Tuning the volume per atom of Mo2TeSeS2 (P3m1) by biaxial strain in the (0001) plane

This search looks for the biaxial strain in the (0001) plane that brings the volume per atom of Mo2TeSeS2 (P3m1) to 19.320 Å³. A deviation of up to 0.060 Å³ is accepted. All runs use r2SCAN+D3(BJ) in VASP 6.6.1. Calculations could be carried out at -3, -2, -1 and 0 % and at no other settings.

The first run, at -2 %, gives 19.468 Å³.

The result so far is too high. It is known that stretching a crystal usually gives it more volume. The next run therefore uses -3 %. It gives 19.157 Å³.

The search ends without a match. The target of 19.320 Å³ lies between the results for -3 % and -2 %. Neither result is within the tolerance. The best available setting is -2 %, which gives 19.468 Å³. Linear interpolation places the target near -2.5 %.